For Ti2C (Fd-3m), the question was at which biaxial strain in the (001) plane its mean nearest-neighbour distance would equal 2.1057 Å, to within 0.0010 Å. Runs with SevenNet-0 in SevenNet were made to answer it. Only the settings -3, -2, -1 and 0 % were available for the runs.

The first value obtained, at 0 %, was 2.1136 Å. At this stage the result was too high. It is known that stretching a crystal usually moves its atoms apart, so the search moved to -2 %. There the value was 2.0978 Å. Drawing a straight line through the last two results placed the target near -1.0 %. The closest setting available was -1 %, and it gave 2.1059 Å. This was within the tolerance, and the search ended there.